Which of 10 crystals that contain tantalum has a formation energy of -1.7655 eV/atom, within 0.0700 eV/atom? Candidates are calculated one at a time with PBE in GPAW. The mean atomic mass is available for all candidates beforehand:

| candidate | mean atomic mass (u) |
|---|---|
| LiTaS2 (P6_3/mmc) | 63.00 |
| Ta3Te4 (C2/m) | 150.46 |
| HfTaMoC3 (C2/c) | 81.90 |
| TaC (rock salt) | 96.48 |
| TaIrO4 (Cmmm) | 72.86 |
| TaNb3 (Fm-3m) | 114.92 |
| TaGeSn2O8 (I-42m) | 51.58 |
| TaMoAs2 (P2_1/m) | 106.69 |
| HfTaSnC (Pmm2) | 122.54 |
| TaNbRe2 (P2/m) | 161.57 |

Among crystals that contain tantalum, earlier results show that a higher mean atomic mass mostly goes with a higher formation energy. This guides the choice of candidates.

Run 1: Ta3Te4, giving -0.2133 eV/atom. This is too high, so the next candidate has a lower mean atomic mass: TaIrO4, with 72.86 u. It gives -1.7703 eV/atom. The target is met by TaIrO4 with -1.7703 eV/atom, after two runs.